At what thickness of a film with (100) faces does the mean nearest-neighbour distance of BeO (P4_2/mnm) come to 1.583 Å within 0.002 Å? I determined this with PBE calculations in VASP. The available runs cover 4.6, 7, 9.3 and 11.6 Å and nothing in between.

At 4.6 Å the result is 1.553 Å. My first run used a setting at one end of the available range, and the value came out too low. That left only the settings on one side. I ran 9.3 Å next, and it gave 1.583 Å. This lies close enough to the target of 1.583 Å, and I stopped after two runs.